The target is a density of 6.21 g/cm³, within 0.40 g/cm³. There are 10 crystals that contain cobalt to choose from. Candidates are calculated one by one, using optB88-vdW in VASP.

The mean atomic mass is already available for all candidates. The table gives it.

```
candidate             mean atomic mass (u)
TaCo2Ir (P4/mmm)                    122.76
MnGaFeCo (F-43m)                     59.86
HfTa2NbGa2Co6 (P3m1)                 93.86
CoGe2 (fluorite)                     68.06
HfTa2NbCo6Ge2 (P3m1)                 94.35
FeCo (Amm2)                          57.39
Al3Co2 (P-3m1)                       39.76
Ta4CoP (P4/mcc)                     135.62
AlCo (CsCl type)                     42.96
Co2NiSi6 (Immm)                      38.34
```

Among crystals that contain cobalt, a higher mean atomic mass mostly goes with a higher density. Earlier results show this. We use it to pick the next candidate.

1. First comes Ta4CoP. Its result is 14.35 g/cm³.
2. The result is above the target. A crystal with a lower mean atomic mass is needed. MnGaFeCo has a mean atomic mass of 59.86 u, and it gives 8.65 g/cm³.
3. This lies above the target. A lower mean atomic mass should help. Co2NiSi6 is taken next, with a mean atomic mass of 38.34 u. The result is 4.89 g/cm³.
4. The last two results define a straight line. That line meets the target at a mean atomic mass near 45.89 u. So AlCo is next, at 42.96 u. It yields 6.20 g/cm³.

That is close enough to 6.21 g/cm³. So this crystal is the answer. It took four runs.